**Looking through sulfur-doped crystals that contain oxygen for a wanted gap between filled and empty levels**

Aim: among 13 sulfur-doped crystals that contain oxygen, find one with a gap between filled and empty levels of 3.72 eV (tolerance 0.10 eV). Each candidate is calculated in turn with r2SCAN, using VASP.

Previously calculated change in volume per atom per candidate:

| candidate | crystal structure | defect | change in volume (%) |
|---|---|---|---|
| Na5H7Se4O18 | P-1 | S-doped, cell of 34 atoms | 6.2 |
| SrTiO3 | I4/mcm | S-doped, cell of 40 atoms | 3.3 |
| YBi2ClO4 | P4/mmm | S-doped, cell of 32 atoms | -0.7 |
| Zr3GeO8 | I-42m | S-doped, cell of 24 atoms | 6.8 |
| MgZn5O6 | C222 | S-doped, cell of 24 atoms | 4.4 |
| Li3PO4 | Pmn2_1 | S-doped, cell of 32 atoms | 5.8 |
| Na6BrClO2 | Fm-3m | S-doped, cell of 40 atoms | -0.2 |
| AlInO3 | R32 | S-doped, cell of 40 atoms | 3.5 |
| AlCuO2 | P6_3/mmc | S-doped, cell of 32 atoms | 4.6 |
| Sr3SiO | Pnma | S-doped, cell of 40 atoms | 4.1 |
| TiGa4O8 | C2/m | S-doped, cell of 26 atoms | 4.1 |
| Ba3SnO | Pm-3m | S-doped, cell of 40 atoms | 3.6 |
| Rb2MoO4 | C2/m | S-doped, cell of 28 atoms | 4.9 |

Past results for sulfur-doped crystals that contain oxygen: where the change in volume per atom is larger, the gap between filled and empty levels is mostly larger too. Choosing candidates on that basis. Began with S-doped SrTiO3 and got 1.96 eV. Result below target. Next candidate S-doped Li3PO4, whose change in volume per atom of 5.8 % is larger. It gives 5.63 eV. The value is too high, so the next pick has a smaller change in volume per atom. S-doped AlInO3, with 3.5 %, gives 2.68 eV. A straight line through the last two results puts the target at a change in volume per atom of about 4.3 %. Nearest of those left is S-doped MgZn5O6, at 4.4 %, and it gives 1.37 eV. The result for S-doped MgZn5O6 moved away from the target, against the rule of thumb, so change in volume per atom is not all that counts. Carrying on. Going to a larger change in volume per atom because the value is too low: S-doped Rb2MoO4, change in volume per atom 4.9 %, result 3.69 eV. This crystal meets the target of 3.72 eV. Search ended after five runs.